We seek the pressure for which the calculated band gap of TaNbO5 (Pm) equals 2.18 eV within 0.03 eV. All runs use r2SCAN in VASP 6.6.1. For this question, the available settings are 0, 2.5, 5 and 10 GPa only.

The search starts at 2.5 GPa. The result there is 2.25 eV.

This is too high. One run does not show which direction to take, so a second run is made at 5 GPa, giving 2.39 eV.

That step increased the distance to the target. A run on the opposite side, at 0 GPa, gives 2.17 eV.

This meets the target: at 0 GPa, the value is 2.17 eV. The search took three runs.

Interpolation between the calculated points puts exactly 2.18 eV near 0.31 GPa.